**Films with (100) faces: search by ionisation energy**

Among 12 films with (100) faces, one with an ionisation energy of 5.1 eV (tolerance 0.1 eV) is wanted. Candidates are calculated singly with PBE in SIESTA. Known values of band gap from earlier calculations are collected here for all candidates.

```
candidate	crystal structure	film	band gap (eV)
Al2SbAs(100)	P-4m2	10.6 Å	0.485
Y2ScInN4(100)	I-4m2	7.2 Å	1.076
K2S3(100)	Cmc2_1	11.0 Å	1.381
NbSi2BiO8(100)	I-4m2	6.9 Å	2.114
Pb2SeS(100)	Pmmn	8.6 Å	1.273
La2Si3N4O3(100)	P-42_1m	11.7 Å	1.994
Ga3In2As5(100)	Imm2	4.2 Å	1.640
ScGaO3(100)	C2/m	6.3 Å	3.549
GaIn4As5(100)	Imm2	6.5 Å	0.581
LiAg3Cl4(100)	C2/m	19.1 Å	1.798
HfTiO4(100)	Pmma	7.8 Å	2.349
Pb4TeS3(100)	C2/m	7.1 Å	0.459
```

Previous results for films with (100) faces show band gap and ionisation energy rising together in most cases, with a larger band gap usually paired with a higher ionisation energy. This guides the selection.

For GaIn4As5(100), the first candidate, the calculated ionisation energy is 4.9 eV. The value falls short. Y2ScInN4(100), with a larger band gap of 1.076 eV, is tried next and gives 3.5 eV. For Y2ScInN4(100), the result moved the wrong way. The band gap is evidently not the only factor. Since the value is too low, we choose HfTiO4(100), whose band gap is larger at 2.349 eV. The result is 6.6 eV. The last two results, on a straight line, reach the target at a band gap of about 1.733 eV. We take LiAg3Cl4(100) (1.798 eV), the nearest remaining, and get 6.1 eV. Above the target, so the search turns to a smaller band gap. K2S3(100), at 1.381 eV, yields 4.3 eV. A linear estimate from the last two results points to a band gap near 1.566 eV. The closest remaining candidate is Ga3In2As5(100), at 1.640 eV, with a result of 5.1 eV. This crystal meets the target of 5.1 eV within tolerance, so the search stops.